## Strain along [001] under uniaxial stress needed for the target Fermi velocity of MnFeNi2 (Pmmm)

We look for the strain along [001] under uniaxial stress at which MnFeNi2 (Pmmm) has a Fermi velocity of 2.938 ×10⁵ m/s, within 0.020 ×10⁵ m/s. All runs use PBE in VASP. Runs are possible only at -3.6, -2.4, -1.2 and 0 %.

Starting at 0 % gives 3.141 ×10⁵ m/s.

Since the first run, at an extreme setting, came out too high, settings on only one side are left. Next: -2.4 %, giving 2.943 ×10⁵ m/s.

The result meets the target of 2.938 ×10⁵ m/s within tolerance, and the search is complete.